**Finding the thickness of a film with (111) faces at which Al3Ag (Cu3Au type) has the desired work function**

Calculations with PBEsol, run in Quantum ESPRESSO, are used to find the thickness of a film with (111) faces that gives Al3Ag (Cu3Au type) a work function of 4.193 eV within 0.010 eV. Runs can be carried out at the following settings only: 4.7, 7, 9.3 and 11.6 Å.

The first run, at 9.3 Å, gives 4.130 eV. The value is too low, but a single run does not indicate the direction. A second run at 7 Å gives 4.195 eV. This value meets the tolerance, and no further runs are needed.